### Search among films that contain caesium for a given band gap

The question is which of 8 films that contain caesium has a band gap of 4.4 eV, within 0.1 eV. The band gap is calculated with LDA in VASP 6.6.1, one candidate after the other.

Earlier calculations give the mean nearest-neighbour distance of every candidate. The values are listed below.

\begin{tabular}{lrrr}
\hline
candidate & crystal structure & film & mean nearest-neighbour distance (Å) \\
\hline
CsICl2(11-20) & R-3m & 12.0 Å & 2.76 \\
CsPbBr3(010) & Pnma & 4.5 Å & 2.98 \\
Cs2ICl(10-10) & R-3m & 10.1 Å & 3.35 \\
CsCl(110) & CsCl type & 8.4 Å & 3.41 \\
CsSc3Au2Te6(110) & C2/m & 4.0 Å & 2.78 \\
CsTl2Cl3(110) & – & 8 Å, Tl at the surface & 3.26 \\
CsRb2Cl3(110) & – & 8 Å, Rb at the surface & 3.33 \\
CsAg2Cl3(110) & – & 8 Å, Ag at the surface & 2.97 \\
\hline
\end{tabular}

In earlier results for films that contain caesium, the mean nearest-neighbour distance and the band gap mostly rise together. A larger mean nearest-neighbour distance points to a larger band gap. This guides the search. The first candidate is CsRb2Cl3(110). Its band gap comes out as 4.2 eV. This falls short. The next candidate, Cs2ICl(10-10), has a larger mean nearest-neighbour distance of 3.35 Å. Its result is 3.1 eV. Against the rule of thumb, Cs2ICl(10-10) moved away from the target. Other factors than mean nearest-neighbour distance matter too. We go on. To raise the value, a larger mean nearest-neighbour distance was needed. CsCl(110), with a mean nearest-neighbour distance of 3.41 Å, came next and gave 4.4 eV. This is the crystal the search looked for.